## Looking through films with (11-20) faces for a given band gap

Our task is to find, among 12 films with (11-20) faces, a crystal with a band gap of 2.397 eV, within 0.100 eV. Each candidate gets its own HSE06 calculation in VASP 6.6.1. The table below collects the mean nearest-neighbour distance of each candidate, as earlier calculations give it.

```
candidate        crystal structure    film  mean nearest-neighbour distance (Å)
AlCdAsSe(11-20)                R3m   8.2 Å                                 2.46
GaSiO3(11-20)                P-31m   9.4 Å                                 1.76
AlBN2(11-20)                   R3m   5.7 Å                                 1.54
SrGeTeO6(11-20)               P312  10.2 Å                                 1.92
ZnAlSbTe(11-20)                R3m   8.7 Å                                 2.63
ScBN2(11-20)                  P3m1   6.1 Å                                 1.61
ZnHgS2(11-20)                  R3m   7.9 Å                                 2.35
ZnAlAsSe(11-20)                R3m   8.0 Å                                 2.41
SrZn2P2(11-20)               P-3m1   8.1 Å                                 2.52
Ge2TeSe(11-20)                 R3m   6.1 Å                                 2.54
MgS(11-20)                wurtzite  14.1 Å                                 2.41
GaBN2(11-20)                  P3m1   5.7 Å                                 1.55
```

For films with (11-20) faces, earlier results tell us something useful: when the mean nearest-neighbour distance is larger, the band gap is mostly smaller. So we let the mean nearest-neighbour distance steer the search.

We start with Ge2TeSe(11-20), and its band gap comes out at 1.119 eV. That is too low, so we pick a crystal with a smaller mean nearest-neighbour distance: ZnHgS2(11-20), at 2.35 Å, which gives 2.366 eV. This crystal meets 2.397 eV, and we need to look no further.